The target was an elastic constant C11 of 401.3 GPa, within 20.0 GPa. The candidates were 12 crystals of space group P4/mmm. I calculated one at a time, with PBE in VASP.

Below is what earlier calculations give for the mean nearest-neighbour distance of each candidate.

| candidate | mean nearest-neighbour distance (Å) |
|---|---|
| LaAl2BiO6 | 2.06 |
| Li4PbSe2I2 | 2.70 |
| ScGaN2 | 2.21 |
| KNaTa2O6 | 2.16 |
| CsKF2 | 2.91 |
| CsTlI2 | 3.83 |
| CoRu2W | 2.67 |
| MnIr | 2.63 |
| LaSnPb2 | 3.48 |
| NiMo | 2.64 |
| HfAlC2 | 2.24 |
| Zr2CuOs | 2.84 |

Earlier results for crystals of space group P4/mmm show that those with a larger mean nearest-neighbour distance mostly have a lower elastic constant C11. I used that to pick the next candidate.

1. HfAlC2 came first, with a result of 369.3 GPa.
2. The result was below the target. So I went to a smaller mean nearest-neighbour distance and chose KNaTa2O6 (2.16 Å). That gave 426.8 GPa.
3. The result was above the target. So I went to a larger mean nearest-neighbour distance and chose ScGaN2 (2.21 Å). That gave 396.6 GPa.

That matches 401.3 GPa within the tolerance. This is the one. It took three runs.